**Screening crystals that contain selenium by density**

We screen 11 crystals that contain selenium for a density of 6.6 g/cm³, with a tolerance of 0.1 g/cm³. Each calculation uses MACE-MPA-0 in MACE 0.3.16 and treats a single candidate.

The table below lists the known mean atomic mass of each candidate.

```
candidate      structure  mean atomic mass (u)
Cd8Te5Se3             Pm                 110.9
GaTlTeSe          P4/mbm                 120.2
Mg2ZnHgTe3Se        Aem2                  97.0
Sn5Se2S3            R-3m                  84.8
Mg3ZnSe4           P-6m2                  56.8
ZrSe2             P2_1/c                  83.1
TiNbSe4           Pmn2_1                  76.1
TiSnAs2Se2          Imm2                  79.1
KHf2BiSe6         P4/mmm                 107.9
GeP2Se4            I-4m2                  64.4
AlH3Se3       P2_12_12_1                  38.1
```

Earlier results for crystals that contain selenium show that a higher mean atomic mass mostly goes with a higher density. This trend guides the choice of candidates. The search begins with TiSnAs2Se2. Its density is 5.7 g/cm³. Since the value is below the target, we try KHf2BiSe6, with a higher mean atomic mass of 107.9 u. This gives 6.4 g/cm³. We draw a straight line through the last two results. It places the target near a mean atomic mass of 116.1 u. The nearest remaining candidate, GaTlTeSe at 120.2 u, gives 6.5 g/cm³. The search is complete after three runs, as this crystal meets the target within the tolerance.